Search among crystals that contain aluminium for a given minimum direct gap

A crystal with a minimum direct gap of 0.47 eV (tolerance 0.10 eV) is sought among 10 crystals that contain aluminium. Each candidate is calculated in turn, using PW91 in PySCF. Prior to these calculations, all structures had been relaxed with PBEsol. The candidates are listed with their known mean atomic masses:

| candidate | structure | mean atomic mass (u) |
|---|---|---|
| BaTiAl2O6 | R32 | 33.5 |
| AlB3N4 | P-43m | 14.4 |
| Al2O3 | R-3c | 20.4 |
| AlP | zinc blende | 29.0 |
| BaHfAl2O6 | R32 | 46.6 |
| BaZrAl2O6 | R32 | 37.9 |
| GaAlAs2 | P-4m2 | 61.6 |
| GaAlP2 | P3m1 | 39.7 |
| Ga3AlN4 | P3m1 | 36.5 |
| AlIn2SbP2 | Imm2 | 73.4 |

Among crystals that contain aluminium, earlier results indicate that a higher mean atomic mass mostly goes with a smaller minimum direct gap. The choice of candidates was guided by this.

The first candidate is AlP. Its minimum direct gap comes out as 3.26 eV. The value exceeds the target. A higher mean atomic mass is chosen, that of GaAlAs2 (61.6 u), giving 1.13 eV. Linear estimate: mean atomic mass about 71.7 u. The closest remaining candidate is AlIn2SbP2, at 73.4 u. Result: 0.32 eV. Closest result so far: 0.32 eV, for AlIn2SbP2. By the guiding rule and the computed values, the wanted mean atomic mass should fall between 61.6 u and 73.4 u. No untried candidate is found there, so the search toward 0.47 eV is closed after three runs.